At which biaxial strain in the (110) plane does the minimum optical phonon frequency of Zr2HfTiO8 (I-42m) reach 59 cm⁻¹, within 2 cm⁻¹? MACE-MPA-0 calculations in MACE answer this. The available settings are -3, -2, -1 and 0 %, and no others.

At 0 %, the first result is 89 cm⁻¹. The first run used an end setting of the range and its result was too high, so only settings on one side remain. The next is -2 %, which gives 60 cm⁻¹. The result is close enough to 59 cm⁻¹, and the search ends here.